Searching films with (010) faces for a wanted ionisation energy

Among 9 films with (010) faces, which one reaches an ionisation energy of 5.5 eV within 0.1 eV? The ionisation energy is calculated for a single candidate at a time, using PBE in Quantum ESPRESSO 7.5. The table below gives the mean nearest-neighbour distance for each candidate, as obtained in earlier calculations.

```
candidate       crystal structure    film  mean nearest-neighbour distance (Å)
TaNbO5(010)                    Cm   5.8 Å                                 1.87
Ge2TeS(010)                    Cm   8.1 Å                                 2.52
LaBO3(010)                 P2_1/m  10.3 Å                                 1.57
TeO2(010)              P2_12_12_1  10.2 Å                                 1.89
La2ScInO6(010)             P2_1/c  11.5 Å                                 2.16
TaAlO4(010)                  Pbcn   5.7 Å                                 1.81
Sc2TiSiO7(010)                 Cm  13.1 Å                                 1.79
LaTaO4(010)                Cmc2_1   7.5 Å                                 2.03
ScInN2(010)                  C2/m   6.5 Å                                 2.13
```

Within films with (010) faces, earlier results show the mean nearest-neighbour distances and ionisation energies mostly moving in opposite directions, with a larger mean nearest-neighbour distance usually meaning a lower ionisation energy. This is what guides our choice.

Starting with TeO2(010), we get 5.8 eV.

Too high, so we move to a larger mean nearest-neighbour distance and try LaTaO4(010) (2.03 Å). Its result is 6.3 eV.

With LaTaO4(010), the result went away from the target, contrary to the rule of thumb. Clearly the mean nearest-neighbour distance is not the whole story, but we continue. To bring the result down, we choose La2ScInO6(010), whose mean nearest-neighbour distance is larger at 2.16 Å. The calculation gives 5.5 eV.

This crystal meets the target of 5.5 eV within the tolerance, which ends the search after three runs.